My question here is which of 10 crystals that contain tellurium reaches a phonon-limited resistivity at 300 K of 31 μΩ cm, with a tolerance of 1 μΩ cm. I answered it by calculating candidates one after another with r2SCAN in the unnamed code.

The following table summarises the Drude plasma energy of each candidate, taken from calculations carried out earlier.

```
candidate	Drude plasma energy (eV)
PdTe (NiAs type)	5.6
InTe (rock salt)	6.6
NiTeSe (P3m1)	4.3
CoTe2 (CdI2 type)	4.5
PdTe2 (CdI2 type)	5.3
ScTe (NiAs type)	3.1
LaTe (rock salt)	4.9
PtTeSe (P3m1)	2.5
SiTe2 (CdI2 type)	3.5
PdPtTe4 (P-3m1)	4.4
```

My choice is guided by earlier results for crystals that contain tellurium, in which those with a higher Drude plasma energy mostly show a lower phonon-limited resistivity at 300 K.

The first candidate is SiTe2, with a phonon-limited resistivity at 300 K of 102 μΩ cm.

This is too high, so I turned to a crystal with a higher Drude plasma energy: InTe, whose Drude plasma energy is 6.6 eV. It gives 25 μΩ cm.

Too low. The next choice is therefore PdTe, with a lower Drude plasma energy of 5.6 eV. Its result is 27 μΩ cm.

This is too low, so I turned to a crystal with a lower Drude plasma energy: LaTe, whose Drude plasma energy is 4.9 eV. It gives 30 μΩ cm.

With this, I have found the crystal sought. The search took four runs.